Calculations with HSE06 in VASP 6.6.1, made for one candidate at a time, are to find which of 12 films with (100) faces has an ionisation energy of 5.54 eV, within 0.10 eV. Relaxation of the crystal structures had been done with r2SCAN before the present calculations.

For each candidate the band gap is already known from earlier work of this kind and appears in the table that follows.

| candidate | crystal structure | film | band gap (eV) |
|---|---|---|---|
| ZrO2(100) | P4_2/mnm | 9.7 Å | 5.578 |
| In3As2P(100) | Imm2 | 4.3 Å | 2.322 |
| Sc2O3(100) | C2/m | 16.9 Å | 5.529 |
| GaIn2Sb3(100) | Imm2 | 9.0 Å | 1.309 |
| Sr2ZrTiO6(100) | I4/m | 11.2 Å | 4.514 |
| In3SbAsP(100) | Imm2 | 8.7 Å | 1.266 |
| Si2Ge3Sn(100) | Pmn2_1 | 6.1 Å, H-capped | 2.150 |
| In2AsN(100) | Pmn2_1 | 3.9 Å | 2.365 |
| Zn2AgBO4(100) | I-42m | 7.1 Å | 2.125 |
| ThSiO4(100) | I4_1/amd | 10.7 Å | 5.903 |
| B3P2N(100) | Imm2 | 9.0 Å | 1.990 |
| ThSO(100) | P4/nmm | 7.9 Å | 3.224 |

Previous results for films with (100) faces show band gap and ionisation energy rising mostly together, those with a larger band gap having a higher ionisation energy. This guides the selection. The search starts with Si2Ge3Sn(100), which gives 5.09 eV. The result is too low. The next candidate therefore has a larger band gap: In2AsN(100), at 2.365 eV, which gives 5.69 eV. Too high a result calls for a smaller band gap. The choice falls on In3As2P(100), whose band gap is 2.322 eV, and it gives 5.60 eV. The result agrees with 5.54 eV within the tolerance, which identifies this crystal as the one sought.